The aim is to determine the biaxial strain in the (0001) plane at which the volume per atom of Cu2BrCl (P3m1) reaches 21.150 Å³ to within 0.030 Å³. The question is addressed through calculations with PET-MAD-S 1.6 in UPET. Runs were possible at -0.8, 0, +0.8 and +1.6 % only, and the discussion below is confined to these settings.

The search begins at +0.8 %, where the result is 20.978 Å³.

At +1.6 %, the calculation gives 21.150 Å³. This setting was selected because the preceding value was too low and because stretching a crystal usually gives it more volume.

With 21.150 Å³ at +1.6 %, the target of 21.150 Å³ is met, and the search ends after two runs.